This search runs through 10 crystals of two elements one at a time, calculating the density with PBE in VASP, until one gives 5.90 g/cm³ within 0.20 g/cm³.

The mean atomic mass of every candidate is already known and is listed below.

| candidate | mean atomic mass (u) |
|---|---|
| Ga2B (I4_1/amd) | 50.09 |
| In2As (cubic Laves) | 101.52 |
| Ti2Tl (P6/mmm) | 100.04 |
| TaH4 (C2/m) | 37.00 |
| Si2P3 (P6/mmm) | 29.82 |
| CaHf4 (P6/mmm) | 150.81 |
| SrMo (P3_221) | 91.78 |
| BN (P4_132) | 12.41 |
| GaSb3 (Pmmm) | 108.75 |
| Ba4Er (I4/mmm) | 143.32 |

The search is guided by earlier results for crystals of two elements, in which a higher mean atomic mass mostly came with a higher density. For Si2P3, the first candidate, the density is 2.51 g/cm³. The result falls short of the target. Next comes GaSb3, whose mean atomic mass is higher at 108.75 u. Result: 6.61 g/cm³. Linear estimate from the last two results: a mean atomic mass of about 95.08 u. The closest remaining candidate is SrMo, at 91.78 u. Result: 5.91 g/cm³. This matches 5.90 g/cm³ within the tolerance. The search ends here.